This part of the data set records a search for the strain along [100] under uniaxial stress that brings the mean nearest-neighbour distance of Na2CuP (Cmcm) to 2.6092 Å, to within 0.0030 Å, using calculations with PBEsol in VASP 6.6.1. Calculations in this data set can be run only at -1.2, 0, +1.2 and +2.4 %, and no intermediate settings are available.

The initial run is made at 0 % and gives 2.5746 Å.

The result up to here was too low. Given that stretching a crystal usually moves its atoms apart, the appropriate next setting was +1.2 %, and it gave 2.5917 Å.

A linear estimate from the last two runs places the target near +2.4 %, so the next run is made at the nearest available setting, +2.4 %. It yields 2.6090 Å.

With this the search was complete, since the result is within the tolerance.